I want the volume per atom of SrZrAl2O6 (P4/mmm) to come to 9.968 Å³, within 0.020 Å³, and I search for the pressure that achieves this with SevenNet-0 calculations in SevenNet 0.13.0. Runs are available at 0, 3, 6 and 9 GPa and at no other setting.

The first calculation is at 0 GPa. It gives 10.380 Å³. The value so far is too high. Since pressure lowers the volume per atom, I know which side to search on, and I try 6 GPa next. It gives 10.089 Å³. By a straight line through the two most recent points, the target lies at about 8.5 GPa. At 9 GPa, the closest setting I can use, I get 9.956 Å³. That is within the tolerance, which ends the search.